The goal is a mean nearest-neighbour distance of 2.563 Å, within 0.001 Å, for CoCuAg (P3m1), and the setting we vary is the shear strain between [11-20] and [0001]. All runs use PET-OMat-S in UPET. The calculations can only be carried out at 0, +1.5, +3 and +4.5 %, so the answer has to come from among these settings.

Starting from 0 %, the result is 2.571 Å. The first run used the setting at the very end of the range, and its result came out too high. That leaves only the settings on one side of it, so the next run used +3 %, which gave 2.556 Å.

A linear estimate based on the last two runs suggests about +1.6 %, so the next run is at +1.5 %, which comes out at 2.563 Å. This meets the tolerance, and the search is finished.

For reference, all of these runs are collected here in the order in which they were made.

```
strain (%),mean nearest-neighbour distance (Å)
0,2.571
3,2.556
1.5,2.563
```